Here is the search for an electron affinity of 3.596 eV, within 0.060 eV, among 10 films that contain zinc. The electron affinity was calculated for one candidate at a time, with LDA in CP2K 2026.2. Bear in mind that the structures were relaxed with a different method, PBEsol, before these runs.

From earlier calculations, the band gap of each candidate is as follows:

```
candidate,crystal structure,film,band gap (eV)
Zn2Hg3Te4Se(11-20),R3m,8.8 Å,1.087
MgZnO2(11-20),P3m1,6.5 Å,2.130
ZnCd3Se4(11-20),P3m1,6.3 Å,1.807
ZnHg4Te4Se(11-20),R3m,6.7 Å,0.943
ZnS(11-20),P6_3mc,5.7 Å,2.639
ZnGeO3(11-20),R-3,5.0 Å,1.969
ZnCdO2(11-20),P3m1,6.8 Å,0.893
Zn2GaPN4(100),I-4,11.1 Å,0.827
Zn4CdSe5(11-20),R3m,6.1 Å,1.767
ScZnInO4(11-20),R3m,8.5 Å,1.825
```

Past results for films that contain zinc show the band gap and electron affinity moving in opposite directions for the most part, with a larger band gap generally meaning a smaller electron affinity. That shaped the order of the search.

ZnHg4Te4Se(11-20) was calculated first and gave an electron affinity of 4.226 eV.

Since the result is above the target, I picked Zn4CdSe5(11-20), whose band gap is larger, at 1.767 eV. It came out at 3.971 eV.

Too high, so I moved to a crystal with a larger band gap, namely MgZnO2(11-20) (2.130 eV), which gave 3.941 eV.

Being above the target, this pointed towards a larger band gap, so I took ZnS(11-20) next, with a band gap of 2.639 eV, and got 3.582 eV.

So this is the crystal in question, and the search ended after four runs.